**Matching a target longitudinal speed of sound within a set of crystals that contain tin**

Among 14 crystals that contain tin, one with a longitudinal speed of sound of 2.5 km/s ± 0.1 km/s is sought. Each candidate is calculated in turn, using PET-OMat-S in UPET 0.3.1. The table lists the mean atomic mass of each candidate, known beforehand.

| candidate | structure | mean atomic mass (u) |
|---|---|---|
| Ni2AuSn | P4/mmm | 108 |
| AgPdSn | I4/mmm | 111 |
| Co2SnPb3 | Fmm2 | 143 |
| CuAgPdSn | Pm | 99 |
| Fe2CoSn | F-43m | 72 |
| NiCuAgSn | Pmn2_1 | 87 |
| Mg6SnAs | Amm2 | 42 |
| MgCu2SnTe4 | I-4 | 98 |
| PbSnS2 | P4/mmm | 98 |
| Ag5PdSn2 | Pmm2 | 110 |
| CdSnN2 | P-4m2 | 65 |
| Cd2SnS3 | P-3m1 | 73 |
| SnPbTeS | P4/mmm | 121 |
| InAu2SnSb | P3m1 | 150 |

For crystals that contain tin, earlier results indicate that longitudinal speeds of sound mostly fall as mean atomic masses rise. Candidates are chosen accordingly.

Starting with Co2SnPb3, the calculation gives 3.0 km/s. Above target. InAu2SnSb, whose mean atomic mass is higher at 150 u, gives 2.5 km/s. This is the crystal that was sought. The search ends.